At what biaxial strain in the (0001) plane does the volume per atom of Ge3Sn3N8 (P-6) reach 14.899 Å³, within 0.060 Å³? Calculations with PET-MAD-S 1.6 in UPET answer this. Runs are available only at -2.4, -1.2, 0, +1.2 and +2.4 %.

First run: 14.333 Å³ at 0 %. So far the result is too low. Since stretching a crystal usually gives it more volume, the search moves to +1.2 %. The value there is 14.619 Å³.

By a straight line through the last two results, the target lies at about +2.4 %. +2.4 % is the nearest setting that can be used. It gives 14.902 Å³. This lies close enough to the target of 14.899 Å³. The search stops after three runs.